It is to be determined at which biaxial strain in the (110) plane the strain normal to the plane of LaRu2P2 (I4/mmm) reaches 0.45 %, within 0.10 %. This is answered by calculations with r2SCAN in VASP. Runs are possible at the following settings only: -2.4, -1.2, +1.2 and +2.4 %.

The initial setting is +2.4 %, for which the calculation gives -0.93 %. So far the result is too low. It is known that a crystal that is stretched in a plane usually gets thinner across it. The search is therefore moved to +1.2 %, and -0.47 % is obtained. The last two runs are joined by a straight line, which meets the target at roughly -1.2 %. A run at -1.2 %, the nearest available setting, yields 0.50 %. The search therefore ends, the target of 0.45 % having been reached within the tolerance after three runs.